# Setting the mean nearest-neighbour distance of Pt2Mo (Immm) through the thickness of a film with (001) faces

The aim here is to find the thickness of a film with (001) faces at which Pt2Mo (Immm) has a mean nearest-neighbour distance of 2.7356 Å, within 0.0010 Å, using SevenNet-l3i5 calculations in SevenNet 0.13.0. The workflow supports runs at the following settings only: 4.2, 8.4, 12.5 and 16.7 Å.

At 4.2 Å, the initial run yields 2.6686 Å.

With the first run at the limit of the range giving too low a value, the remaining settings all lie on one side of it. Of these, 12.5 Å is taken next. The result is 2.7351 Å. As this falls within the tolerance, the search is complete after two runs.